Finding the biaxial strain in its plane that gives ZrSnS4 (single layer) a chosen ionisation energy

Using Quantum ESPRESSO 7.5 with PBEsol, we search for the biaxial strain in its plane at which ZrSnS4 (single layer) reaches an ionisation energy of 6.56 eV, within 0.01 eV. Calculations are available only at the following settings: -0.5, 0, +0.5 and +1 %.

Our starting point is 0 %, which gives 6.52 eV. This lies below the target. To learn which way the value moves, we add a run at +1 %, and it gives 6.59 eV.

From a straight line through the two most recent results, the target lies at about +0.57 %. So the next run is at +0.5 %, the nearest available setting. It gives 6.56 eV. That is close enough to 6.56 eV, and the search stops after three runs.